**Adjusting biaxial strain in the (10-10) plane to reach a target density in Se (P3_221)**

The aim is to find the biaxial strain in the (10-10) plane that brings the density of Se (P3_221) to 5.24 g/cm³, to within 0.01 g/cm³. Each run is a calculation with PET-OMat-S+D3(BJ) in UPET. Calculations are available only at -1.6, -0.8, 0, +0.8 and +1.6 %.

Starting at +1.6 %, the result is 5.13 g/cm³. The value found up to this point is too low. Stretching a crystal usually lowers its density, so the search moves to +0.8 %, where the result is 5.15 g/cm³. The direction was right, but the step was too short. A run at 0 %, further along, gives 5.18 g/cm³. On a straight line through the last two runs, the target falls at roughly -1.60 %. The next run is therefore at -1.6 %, which gives 5.24 g/cm³. Since the value is now within the tolerance, no further runs are needed. The search took four runs in all.